# Search for a specified work function in films that contain zinc

Which of 15 films that contain zinc has a work function of 3.870 eV, within 0.070 eV? We answer this by calculating the work function of one candidate after another with r2SCAN in the unnamed plane-wave code.

Earlier calculations provide the mean nearest-neighbour distance of each candidate, listed as follows.

```
candidate,crystal structure,film,mean nearest-neighbour distance (Å)
Th4ZnCu(101),–,"9 Å, Zn at the surface",2.975
Mg2ZnAg(110),Heusler,7.0 Å,2.824
Zn2Ag(10-10),P6_3/mmc,8.8 Å,2.572
Zr6ZnSb2(10-10),P-62m,6.6 Å,2.822
Zn2InTe3(001),–,"9 Å, Zn at the surface",2.817
Hf4ZnCuPt2(110),–,"9 Å, Zn at the surface",2.766
ZnCd3O4(010),C2/m,4.9 Å,2.102
ZnAuPd2(101),–,"9 Å, Au at the surface",2.580
ZnPd(101),–,"9 Å, Zn at the surface",2.592
MnZn2CdO4(110),–,"9 Å, Mn at the surface",2.113
ZnGaCuIr(100),–,"10 Å, Cu at the surface",2.539
Y2ZnPt(110),P4/mmm,10.1 Å,2.907
Zn2Al7(10-10),P-31m,8.5 Å,2.695
Mn2ZnO6(10-11),P-31m,11.9 Å,1.800
Zn2Co3Pt15(111),–,"11 Å, Zn at the surface",2.689
```

The choice of candidates follows a trend from earlier results for films that contain zinc: a larger mean nearest-neighbour distance mostly comes with a smaller work function.

1. For Zn2Ag(10-10), the first candidate, the work function comes out as 4.269 eV.
2. The value is too high. We therefore turn to Zn2Co3Pt15(111), whose mean nearest-neighbour distance is larger at 2.689 Å, and obtain 5.194 eV.
3. Contrary to the rule of thumb, Zn2Co3Pt15(111) moved the result away from the target. The mean nearest-neighbour distance thus does not determine the outcome alone, and the search goes on. Being above the target, the result calls for a larger mean nearest-neighbour distance. The next candidate, Th4ZnCu(101) at 2.975 Å, gives 3.290 eV.
4. From the last two results, a linear estimate suggests a mean nearest-neighbour distance of about 2.888 Å. Among the remaining crystals, Y2ZnPt(110) (2.907 Å) is closest, and its value is 3.376 eV.
5. The value is too low. We therefore turn to Zn2Al7(10-10), whose mean nearest-neighbour distance is smaller at 2.695 Å, and obtain 3.905 eV.

The search is thus complete after five runs, with this crystal as the result.